This search goes through 12 crystals of three elements to find a band gap of 5.487 eV within 0.200 eV. The calculations use mBJ in VASP, one candidate at a time. Before these calculations, the structures were relaxed with PBEsol. For all candidates, the mean atomic mass is known in advance, as listed below.

```
candidate	structure	mean atomic mass (u)
LuBO3	R-3c	47
YScO3	R3	36
LuGaO3	R3c	59
SnPb2Se3	I4/mmm	128
Al2InAs3	Cmc2_1	66
Rb2PtS2	Immm	86
YTaO4	P2_1	56
ZrTiO4	P-4m2	34
KLiSe	P4/nmm	42
LuPO4	P6_422	45
InAlN2	Pmc2_1	42
Hf3Ge3N8	Pm	62
```

Earlier results for crystals of three elements show that those with a higher mean atomic mass mostly have a smaller band gap. This guides the choice among the candidates.

Starting with SnPb2Se3, the result is 0.299 eV. The value lies below the target. The next choice is Hf3Ge3N8, with a lower mean atomic mass of 62 u. It gives 2.769 eV. The result is below the target. A lower mean atomic mass is chosen next: YScO3, with 36 u, which gives 5.583 eV. The target is met by YScO3, at 5.583 eV. In total, three runs were made.